The search covers 11 crystals that contain boron. Its aim is a heat capacity at 300 K of 18.65 J/(K·mol of atoms), within 0.20 J/(K·mol of atoms). Each step is one calculation with PBEsol in Quantum ESPRESSO. Each candidate has a volume per atom from earlier calculations. These values are collected in the table.

```
candidate    structure  volume per atom (Å³)
Ta2AlB6           R-3m                   8.8
TiMo2B6           R-3m                   8.5
Sc3PbB           Pm-3m                  19.8
BSb        zinc blende                  17.8
TaAl2B6           R-3m                   8.7
AlB3N4              Cm                   7.0
InBN2            P-4m2                   9.9
Al3BP4           P-43m                  18.0
TiTa2B6           R-3m                   8.8
ScHfB4            Pmmm                   9.8
SrB6             Pm-3m                  10.4
```

The choice of candidate follows a rule for crystals that contain boron. In earlier results, a larger volume per atom mostly came with a higher heat capacity at 300 K.

First, TiTa2B6 is calculated. It gives 15.91 J/(K·mol of atoms).

The result falls short. Next comes SrB6, with a larger volume per atom of 10.4 Å³. The calculation gives 13.53 J/(K·mol of atoms).

The result for SrB6 moved away from the target. This runs against the rule of thumb. So the volume per atom is not all that counts. The search goes on. A result that is too low calls for a larger volume per atom. The candidate Al3BP4 has 18.0 Å³. It yields 19.74 J/(K·mol of atoms).

The linear estimate from the last two results is a volume per atom of roughly 16.7 Å³. BSb, with 17.8 Å³, is the closest of those left, and its result is 18.73 J/(K·mol of atoms).

With this result the search is complete after four runs. This crystal is the answer.